**Finding a crystal with a wanted minimum direct gap among crystals of space group R3m**

Using r2SCAN+rVV10 in VASP, we will calculate the minimum direct gap of 9 crystals of space group R3m one by one until we find one at 3.49 eV, allowing a deviation of 0.10 eV.

Before we start, let's look at the volume per atom of each candidate, as found in earlier calculations.

\begin{tabular}{lr}
\hline
candidate & volume per atom (Å³) \\
\hline
As2Te2S & 25.1 \\
GeBiSbSe4 & 26.6 \\
GeSe & 22.9 \\
MgPbS2 & 27.8 \\
SnTe & 32.2 \\
Ga2CS & 15.9 \\
BN & 8.7 \\
BP & 16.4 \\
MgSnTeS & 25.5 \\
\hline
\end{tabular}

Here a trend helps: among crystals of space group R3m, a larger volume per atom mostly goes with a smaller minimum direct gap, according to earlier results. This guides which candidate to try next. We begin with SnTe. Its calculated minimum direct gap is 0.28 eV. This is too low, so a crystal with a smaller volume per atom is taken next: Ga2CS, with 15.9 Å³. It gives 1.65 eV. That falls short, so the next candidate is BN, with a smaller volume per atom of 8.7 Å³. Its result is 5.38 eV. After three runs, it is time to take stock. The rule behind the search, together with the results we have, places the wanted volume per atom between 8.7 Å³ and 15.9 Å³. No candidate that is still untried lies in that range. Of everything computed, Ga2CS came nearest, at 1.65 eV.